Among 12 crystals with the zinc-blende structure, we search for one with a Grüneisen parameter of 0.86 within 0.01. Candidates are computed one by one using r2SCAN in VASP.

For each candidate, the Debye temperature from earlier calculations is shown below.

```
candidate,elastic Debye temperature (K)
HgTe,136.7
InP,305.8
AlAs,407.4
GaAs,343.8
SiGe,476.1
TiN,673.3
CdTe,160.9
GeC,747.6
MgSe,264.1
BN,1939.5
MgTe,198.2
SiC,1196.2
```

The choice of candidates relies on a trend from earlier results for crystals with the zinc-blende structure: a higher Debye temperature mostly goes with a larger Grüneisen parameter. The first candidate, InP, gives a Grüneisen parameter of 0.66. Since the value is too low, GeC is tried next, having a higher Debye temperature of 747.6 K. It yields 0.86. Matching the target of 0.86, this crystal is the one sought, found after two runs.